The aim is the pressure at which SrRuO3 (cubic perovskite) has a density of 6.65 g/cm³, to within 0.01 g/cm³. Calculations use PBEsol in Quantum ESPRESSO 7.5. Runs are restricted to 0, 2.5, 5 and 7.5 GPa, and the search is confined to these settings.

Starting at 5 GPa, the result is 6.75 g/cm³.

It is known that pressure raises the density. Because the current value is too high, the next run used 2.5 GPa and obtained 6.66 g/cm³. This is within the tolerance. The search is complete after two runs.